We want the mean nearest-neighbour distance of In2O3 (R-3c) at 1.913 Å, within 0.010 Å. Calculations with PBE in VASP tell us which share of In replaced by Al achieves this. We treat the settings as a discrete list: 0, 25, 50, 75 and 100 %. A run at any value outside this list is not possible.

At 0 %, our first run yields 2.158 Å. Our first choice is the setting at one end of the range, and the result is too high. Only one side is left to search. We continue with 25 %, which gives 2.017 Å.

We fit a straight line to the last two runs and read off about 43 %. The run at 50 %, nearest to that, gives 1.951 Å. A linear estimate from the last two runs points to about 64 %. We run at 75 %, the closest setting we have, and get 1.912 Å. This result meets the target within the tolerance, and the search ends.